## Biaxial strain in the (10-10) plane as a route to a target mean nearest-neighbour distance in InN (wurtzite)

Calculations with r2SCAN in GPAW are used to find at which biaxial strain in the (10-10) plane the mean nearest-neighbour distance of InN (wurtzite) comes to 2.1352 Å, within 0.0020 Å. Runs could be performed at -4.5, -3, -1.5 and 0 % and at no other settings.

At -1.5 %, the first run yields 2.1482 Å. The value so far was too high. Since stretching a crystal usually moves its atoms apart, the next run moved to -4.5 %, which gave 2.1302 Å. On a straight line through the two latest results, the target falls at about -3.7 %, and the run at -3 %, the nearest available setting, gives 2.1385 Å. The search therefore ends without a match. Its closest result is 2.1385 Å, obtained with -3 %. The target of 2.1352 Å lies between the results for -4.5 % and -3 %, and a straight line through them would reach it at roughly -3.6 %.

All of the runs just described appear in the table below, arranged in the order they were performed.

| strain (%) | mean nearest-neighbour distance (Å) |
|---|---|
| -1.5 | 2.1482 |
| -4.5 | 2.1302 |
| -3 | 2.1385 |